Using VASP 6.6.1 at the PBEsol level, I search for the strain along [100] under uniaxial stress that brings the uniaxial stress of CuAuSn8 (C222) to -0.850 GPa, with a tolerance of 0.100 GPa. For this question I was limited to -2, -1, +1 and +2 %.

A first calculation at +1 % results in 0.629 GPa.
At this point my result was too high. It is known that more stretching needs more tensile stress, so the next setting I chose was -2 %, and it yielded -1.161 GPa.
With the target bracketed by -2 % and +1 %, I try -1 %, which lies between the two, and find -0.506 GPa.
I could not find a setting that reaches -0.850 GPa within the tolerance. The neighbouring settings -2 % and -1 % bracket the target, yet both miss it. I report -2 % as the closest, at -1.161 GPa, and a straight line between the two results crosses the target at roughly -1.5 %.

The runs are summarized below in the order in which they were made.

```json
[
  {"strain (%)": 1, "uniaxial stress (GPa)": 0.629},
  {"strain (%)": -2, "uniaxial stress (GPa)": -1.161},
  {"strain (%)": -1, "uniaxial stress (GPa)": -0.506}
]
```